This section determines the biaxial strain in the (0001) plane at which ZnCuS2 (P3m1) has a volume per atom of 19.143 Å³, to within 0.030 Å³, using PET-MAD-S 1.6 calculations in UPET. Only a fixed set of settings could be run, namely 0, +1, +2 and +3 %.

The first run, at +2 %, gave 18.912 Å³. The last result was too low, and because stretching a crystal usually gives it more volume, the following run used +3 %. It returned 19.124 Å³. This is within the tolerance, so the search ended there after two runs.